We look for the biaxial strain in its plane that brings the film height of HfSn3Se6S2 (single layer) to 3.222 Å, within 0.004 Å, using PET-MAD-S 1.6+D3(BJ) calculations in UPET. The accessible settings are limited to -1.5, -0.75, 0, +0.75 and +1.5 %.

The search starts at +1.5 %, which gives 3.143 Å. With the first run at the edge of the range already too low, the remaining candidates all lie on one side. The next is 0 %, with 3.178 Å. A linear estimate from the last two runs gives about −1.89 %. The next run uses the nearest setting, −1.5 %, and gives 3.224 Å. The target 3.222 Å is met within the tolerance, and the search ends.